This search concerns La2AlRuO6 (P4/mmm) and its maximum atomic spin moment. The target is 0.025 μB, with a tolerance of 0.009 μB. The setting to vary is the pressure, and the runs use PBEsol in Quantum ESPRESSO 7.5. Calculations are available only at 0, 3, 6, 9 and 12 GPa.

A first calculation at 9 GPa yields 0.070 μB. This is too high. With one run, the right direction is unknown. The second run uses 3 GPa. Its result is 0.161 μB. The last two runs define a straight line. That line meets the target at about 12.0 GPa. The next run is at the nearest available setting, 12 GPa, and gives 0.028 μB. This is within the tolerance of the target. The search stops here.

Here is the complete list of runs described above. They appear in the order in which they were carried out.

```
pressure (GPa)  max. spin moment of an atom (μB)
9                                          0.070
3                                          0.161
12                                         0.028
```